### Selecting from crystals of space group Pmc2_1 by mean nearest-neighbour distance

Using MACE 0.3.16 with MACE-MPA-0+D3(BJ), candidates from 12 crystals of space group Pmc2_1 are calculated one by one until one has a mean nearest-neighbour distance of 2.2925 Å within 0.0600 Å. For guidance, the known mean atomic mass of each candidate appears in the following table.

| candidate | mean atomic mass (u) |
|---|---|
| ZnCdO2 | 52.4 |
| SrH4O3 | 17.5 |
| Ga2SbP | 73.0 |
| InAlN2 | 42.5 |
| W2SeS3 | 90.5 |
| H4CSN2 | 9.5 |
| Cd2TeSe | 107.8 |
| In2PN | 68.7 |
| HfTiO4 | 48.4 |
| Sb2SeSI2 | 101.4 |
| GaInN2 | 53.1 |
| Mo2SeS3 | 61.2 |

The choice is guided by earlier results for crystals of space group Pmc2_1: where the mean atomic mass is higher, the mean nearest-neighbour distance is mostly larger too.

First up: HfTiO4, with a mean nearest-neighbour distance of 1.9149 Å.

That is too low, so a crystal with a higher mean atomic mass is next: In2PN, whose mean atomic mass is 68.7 u. It gives 2.2635 Å.

With a result matching 2.2925 Å, this crystal is the one looked for. It took two runs.